**Matching a required mean nearest-neighbour distance within a set of crystals of space group R32 that contain oxygen**

The task: among 11 crystals of space group R32 that contain oxygen, find one with a mean nearest-neighbour distance of 2.18 Å, give or take 0.01 Å. Each candidate is calculated separately with MACE-MPA-0, using MACE 0.3.16. The table below gives the mean atomic mass of each candidate, which is known beforehand.

```
candidate	mean atomic mass (u)
BaNbAl2O6	38.0
LaIn2BO6	47.5
LuSc2TiO6	40.9
LaY3O6	50.2
YAl2BiO6	44.8
BaLaSn2O6	61.0
SnPbO3	74.8
GdGa3B4O12	30.1
LaAl2FeO6	34.5
CuSnO3	46.1
LiCuBi2O6	58.4
```

Earlier results for crystals of space group R32 that contain oxygen show that those with a higher mean atomic mass mostly have a larger mean nearest-neighbour distance. We use this to guide the choice. Our first calculation is for YAl2BiO6, and it gives a mean nearest-neighbour distance of 2.01 Å. Being below the target, the result points to a higher mean atomic mass. For LiCuBi2O6 (mean atomic mass 58.4 u), the calculation gave 1.95 Å. The result for LiCuBi2O6 moved away from the target, against the rule of thumb. So the mean atomic mass is not all that counts here. Since the result is too low, SnPbO3 comes next. Its mean atomic mass of 74.8 u is higher. The calculation gives 2.18 Å. This crystal meets the target, and we have found it after three runs.